Which of 16 crystals of the NiAs type has a volume per atom of 21.703 Å³, within 0.400 Å³? The volume per atom is calculated with PBEsol in CP2K 2026.2, one candidate at a time.

The following table gives the mean atomic mass, already known, for every candidate.

| candidate | mean atomic mass (u) |
|---|---|
| PdSe | 92.70 |
| RhBi | 155.94 |
| VP | 40.96 |
| SiGe | 50.36 |
| GaGe | 71.18 |
| MnBi | 131.96 |
| CoAs | 66.93 |
| GeTe | 100.11 |
| PdS | 69.24 |
| BaO | 76.66 |
| TaC | 96.48 |
| PtBi | 202.03 |
| AuSn | 157.84 |
| CuSn | 91.13 |
| HfTe | 153.05 |
| PdTe | 117.01 |

Among crystals of the NiAs type, those with a higher mean atomic mass have mostly been found to have a larger volume per atom as well. The choice is guided accordingly.

For AuSn, the first candidate, a volume per atom of 23.305 Å³ is calculated.

The value exceeds the target. Next, MnBi is chosen for its lower mean atomic mass (131.96 u), and 22.986 Å³ is obtained.

Since the result is too high, a lower mean atomic mass is required. The candidate PdTe (117.01 u) gives 21.720 Å³.

This is the crystal that was sought, and the search ends after three runs.